### Finding a crystal with a given maximum zone-centre phonon frequency without LO shift among crystals of space group Pm-3m that contain sulfur

The question is which of 8 crystals of space group Pm-3m that contain sulfur has a maximum zone-centre phonon frequency without LO shift of 113.4 cm⁻¹, within 4.0 cm⁻¹. It is answered by calculating the maximum zone-centre phonon frequency without LO shift of the candidates one by one, with PBEsol in GPAW. The following table lists the mean atomic mass of each candidate, which is already known.

```
candidate  mean atomic mass (u)
Ba3PbS4                      93
Ba3GeS4                      77
Sr4SeS3                      66
Ge4SeS3                      58
Sn4SeS3                      81
Ca3CS                        33
SnPb3S4                     109
Pb4SeS3                     125
```

In earlier results for crystals of space group Pm-3m that contain sulfur, crystals with a higher mean atomic mass mostly showed a lower maximum zone-centre phonon frequency without LO shift. Candidates are therefore picked with this trend in mind. A value of 194.8 cm⁻¹ is obtained for Ba3PbS4, the first candidate. The result lies above the target. For this reason Pb4SeS3 is taken next, as its mean atomic mass is higher (125 u). A value of 111.1 cm⁻¹ is obtained. With this crystal the target is reached, so no further candidates need to be calculated.